Using PET-MAD-S 1.6+D3(BJ) in UPET 0.3.1, I search for the strain along [010] under uniaxial stress at which the uniaxial stress of Zn3SeS2 (C222) equals 2.51 GPa, within 0.20 GPa. I can only run the calculation at the following settings: -2.4, -1.2, +1.2 and +2.4 %.

The first run, at -2.4 %, gives -2.45 GPa. My result is too low at this point. Since more stretching needs more tensile stress, the next setting should be -1.2 %. It gives -1.21 GPa.

If I draw a straight line through the last two results, it meets the target near +2.4 %. I run the closest available setting, +2.4 %, and obtain 2.42 GPa. The result is close enough to the target, so I end the search after three runs.